Selecting among films that contain chlorine by their ionisation energy

Among 9 films that contain chlorine, we look for one with an ionisation energy of 5.68 eV, within 0.07 eV, calculating the ionisation energy with PBEsol in Quantum ESPRESSO for one candidate at a time. Earlier calculations give the band gap for every candidate, as summarised in the following table.

```
candidate       crystal structure                               film  band gap (eV)
CsCrCl3(010)                 C2/m                              7.1 Å           0.28
CsCl(001)               rock salt                              3.5 Å           4.54
CaCl2(001)                   Pnnm                              4.1 Å           5.64
PbCl2(010)                   Pnma                              6.7 Å           2.70
AgCl(001)               rock salt                              8.2 Å           0.97
Na3YCl6(11-20)                R-3                             10.5 Å           4.40
Si3GeCl(010)                    –  13 Å, H-capped, Cl at the surface           0.41
RbKCl2(11-20)                R-3m                              9.0 Å           4.38
InAgCl2(001)                    –             9 Å, Ag at the surface           1.99
```

Earlier results for films that contain chlorine show that those with a larger band gap mostly have a higher ionisation energy, and we use this to guide the choice among them.

The search starts with RbKCl2(11-20), which gives 5.76 eV. To bring the result down, we pick a crystal with a smaller band gap, namely PbCl2(010) (2.70 eV), and obtain 7.24 eV. PbCl2(010) does not follow the rule of thumb: its result lies further from the target, so the band gap is not the whole story. The search continues. Since the value is too high, the next candidate should have a smaller band gap. We chose Si3GeCl(010), with 0.41 eV, and found 5.68 eV. This meets the target of 5.68 eV within the tolerance, so the search ends with this crystal.